### Crystals that contain oxygen screened for Debye temperature

We look for a Debye temperature of 660.47 K, within 10.00 K, among 9 crystals that contain oxygen. Each candidate gets its own MACE-MPA-0+D3(BJ) calculation in MACE.

The mean atomic mass is known for every candidate. It is given below:

```
candidate            structure  mean atomic mass (u)
Lu2GaBiO6                P-6m2                 72.46
Ba3SrO8                   Immm                 52.30
ScAlGa2O6                   R3                 30.74
TiPbBi2O6                   R3                 76.90
HfGeO4                P2_12_12                 52.52
Zn2GePb2O8                C2/m                 57.37
Zn2Al2GaInO8              C2/m                 35.52
BaTiO3        cubic perovskite                 46.64
Ba3HfTi2O9               P-3m1                 55.35
```

We rely on a trend seen in crystals that contain oxygen. There, the Debye temperature is mostly lower when the mean atomic mass is higher. The trend applies only to crystals that contain oxygen.

HfGeO4 is calculated first and gives 470.38 K. The value falls short. A lower mean atomic mass should help, so Zn2Al2GaInO8 (35.52 u) is next. It gives 570.48 K. Too low. Next comes ScAlGa2O6, whose mean atomic mass is lower at 30.74 u. Its result is 654.34 K. Its result meets the target of 660.47 K. This crystal is the answer.